The aim is the biaxial strain in the (001) plane at which MgS (rock salt) has a density of 2.73 g/cm³ (tolerance 0.01 g/cm³). Runs were done with PBEsol in VASP 6.6.1. Only -1.5, -0.75, 0, +0.75 and +1.5 % can be run, and nothing in between.

Starting at 0 % gives 2.70 g/cm³. The last value is too low, and stretching a crystal usually lowers its density. The next setting is therefore −1.5 %, with a result of 2.76 g/cm³. From a linear estimate the target lies at about −0.75 %, so next is −0.75 %, the closest available. It gives 2.73 g/cm³. That is within the tolerance of the target, so the search stops here after three runs.